Which biaxial strain in the (100) plane brings the band gap of ZnSnF6 (Pm) to 3.98 eV, give or take 0.01 eV? The answer comes from HSE06@PBE calculations in GPAW 26.7.0. Before these calculations, the crystal structures had been relaxed with PBE+D3(BJ). At present, the runs are limited to -1, 0, +1 and +2 %.

The search opens with a run at 0 %, which gives 4.03 eV. This is too high, and one run does not show which way to go, so a second run follows at −1 %. It gives 4.07 eV. Drawing a straight line through the last two results puts the target near +1.3 %. The closest setting on offer, +1 %, gives 4.01 eV. By a linear estimate from the last two runs, the target lies at about +2.0 %. Running at +2 %, the nearest available setting, gives 3.98 eV. With the target of 3.98 eV met within the tolerance, the search ends.